Among 12 crystals of four elements, we look for one whose mean nearest-neighbour distance is 2.3279 Å, to within 0.0200 Å. Each candidate is calculated separately with GFN1-xTB, using tblite.

Below, the candidates are listed with their mean atomic mass, which we know beforehand.

```
candidate,structure,mean atomic mass (u)
TaW2MoS8,P1,75.1
Si4GeSnN8,Pm,29.7
Al4SbAsP2,I-42m,45.8
Si6Ge3Sn2C,Cm,53.0
Al4SbAs2P,Amm2,51.3
Al7GaAs6P2,Imm2,48.1
Al2GaInP4,R3m,45.3
ZrSi4Ge2C3,P3m1,38.5
GaIn4As4N,Imm2,84.3
Si8GeSn6C,Amm2,63.8
Si8GeSnC10,Pm,26.8
AlGa7As5P3,Cm,61.4
```

Earlier results for crystals of four elements show that those with a higher mean atomic mass mostly have a larger mean nearest-neighbour distance. We use this to guide the choice of candidates.

The first candidate is ZrSi4Ge2C3, and its mean nearest-neighbour distance comes out as 2.1350 Å. That lies below the target, so we look for a higher mean atomic mass. The choice is Si6Ge3Sn2C, whose mean atomic mass is 53.0 u, and the result is 2.3159 Å. This is close enough to the target, so we have found the crystal in question.